Calculations with PBE in the unnamed plane-wave code determine at which biaxial strain in the (001) plane the birefringence of Sr2MgWO6 (I4/m) reaches 0.0227 within 0.0004. Computations were restricted to -3, -2, -1 and 0 %.

Starting at 0 %, the result is 0.0144. With the first run at an end of the range and its value too low, the remaining candidates all lie on one side. -2 % comes next and yields 0.0206.

From a straight line through the last two results, the target lies at about -2.7 %. We run at -3 %, the nearest setting available, and obtain 0.0229. The result matches the target of 0.0227 within tolerance, and no further runs are needed.